**Finding the pressure that gives ZnGeO3 (R-3) the wanted volume per atom**

The question is at which pressure the volume per atom of ZnGeO3 (R-3) reaches 9.69 Å³, within 0.01 Å³. I answered it with PBEsol calculations in Quantum ESPRESSO. Only 0, 1.5, 3 and 4.5 GPa are available as settings for the runs, so intermediate values can't be checked directly.

First run: 0 GPa, giving 9.92 Å³. The current value is too high, and pressure lowers the volume per atom. That makes 3 GPa the sensible next step. It gave 9.76 Å³.

A straight-line fit to the last two runs points to about 4.3 GPa. The nearest setting is 4.5 GPa, with a result of 9.69 Å³. That's within the tolerance, so the search is done.